Which biaxial strain in the (010) plane brings the mean nearest-neighbour distance of Mg2ZnO3 (C2/m) to 2.09 Å? We accept results within 0.01 Å. Each run is done with UPET 0.3.1 at the PET-OMAD-S level. Runs can be done at -3, -2, -1 and 0 % and nowhere else. Any answer has to come from one of these settings.

The first run, at 0 %, gives 2.11 Å. The search stands at a value that is too high. It is known that stretching a crystal usually moves its atoms apart. Following that, the next setting is −2 %. It gives 2.07 Å. A straight line through the last two points hits the target near −1.0 %. Running at −1 %, the closest setting, gives 2.09 Å. That is close enough to 2.09 Å. We stop after three runs.